The question addressed is which biaxial strain in the (11-20) plane brings the density of RhRu (R-3m) to 12.673 g/cm³, within 0.020 g/cm³. Answers are obtained from r2SCAN calculations carried out in VASP. Calculations are available only at the following settings: -2.25, -1.5, -0.75 and 0 %.

The search begins at 0 %, where the result is 12.399 g/cm³. The result up to this point is too low. Given that stretching a crystal usually lowers its density, the setting -1.5 % is examined next. It gives 12.663 g/cm³. This agrees with the target of 12.673 g/cm³ within the tolerance, and the search ends after two runs.